## Using biaxial strain in the (100) plane to adjust the minimum direct gap of Sr2TaInO6 (C2/m)

The goal is a minimum direct gap of 5.648 eV for Sr2TaInO6 (C2/m), with a tolerance of 0.020 eV. We vary the biaxial strain in the (100) plane and calculate each case with HSE06@PBE in GPAW. A different method, PBE, was used to relax the structures first. Not every setting can be computed. The runs are limited to 0, +1, +2 and +3 %.

The first run, at +3 %, gives 5.277 eV. The opening run, at one extreme of the settings, fell short of the target. Because of this, only settings on one side are left. We try +2 % next and obtain 5.404 eV. A linear estimate from the last two runs puts the target at about +0.1 %. The closest setting we can use is 0 %, and it gives 5.636 eV. That is close enough to 5.648 eV, and we can stop here.